This section searches 11 crystals of space group R-3m for one with a density of 8.91 g/cm³ within 0.20 g/cm³. Each candidate's density is calculated in turn with MACE-MPA-0, using MACE.

Each candidate's mean atomic mass is known beforehand and is given in the table below.

| candidate | mean atomic mass (u) |
|---|---|
| TiTaB2 | 63 |
| Cs2Al2SO3 | 50 |
| Li3Zn2 | 30 |
| ZrNiSi4 | 44 |
| Sc5Ga2N7 | 33 |
| Zr3Si3N8 | 34 |
| MgTi4O8 | 26 |
| TaNb4N5 | 62 |
| GeSnN2 | 55 |
| Na2Li2SO | 18 |
| SrCaCl4 | 45 |

Among crystals of space group R-3m, a higher mean atomic mass has mostly gone with a higher density in earlier results. This trend is used to choose which candidate to try.

First to be calculated is Li3Zn2, with a density of 3.29 g/cm³. This is too low, so a crystal with a higher mean atomic mass comes next: TiTaB2, whose mean atomic mass is 63 u. It gives 8.79 g/cm³. This is the crystal that was sought, and the search ends here.